### Crystals that contain zinc: selection by effective electron mass

Among 11 crystals that contain zinc, one with an effective electron mass of 0.15 mₑ (tolerance 0.01 mₑ) is sought. Candidates are calculated one by one using PBEsol in GPAW 26.7.0. The geometries were taken from a previous relaxation with PBE.

The minimum direct gap of each candidate is known from earlier calculations and is listed below.

\begin{tabular}{lr}
\hline
candidate & minimum direct gap (eV) \\
\hline
MgZn2Cd3S6 (P3m1) & 1.30 \\
Zn2Cd2SeS3 (Pm) & 0.75 \\
ZnAl2O4 (spinel) & 3.74 \\
Mg5ZnO6 (Cmmm) & 3.56 \\
Zn3Be3Se2S4 (Cm) & 2.71 \\
ZnSO4 (F-43m) & 4.27 \\
MgZn2HgTe4 (P-4m2) & 0.61 \\
Zn3HgS4 (P3m1) & 0.66 \\
MgZn2CdSe4 (P-42m) & 1.12 \\
MgZn2CdTe4 (P3m1) & 0.91 \\
TiZn2SnO6 (C2/m) & 2.05 \\
\hline
\end{tabular}

In earlier results for crystals that contain zinc, minimum direct gaps and effective electron masses mostly moved in the same direction: a larger minimum direct gap, a larger effective electron mass. This trend guides the selection here.

The first candidate is ZnSO4. Its effective electron mass comes out as 0.51 mₑ.

Since the result is above target, Zn2Cd2SeS3 is chosen for its smaller minimum direct gap of 0.75 eV. It gives 0.11 mₑ.

Linear estimate from the last two points: minimum direct gap about 1.10 eV. The closest remaining candidate is MgZn2CdSe4, at 1.12 eV, which yields 0.10 mₑ.

MgZn2CdSe4 deviates from the expected trend: its value moved away from the target. Minimum direct gap alone does not determine the outcome. Continuing. Since the result is below target, MgZn2Cd3S6 is chosen for its larger minimum direct gap of 1.30 eV. It gives 0.15 mₑ.

That matches the target of 0.15 mₑ, so this crystal is the one sought. The search is complete after four runs.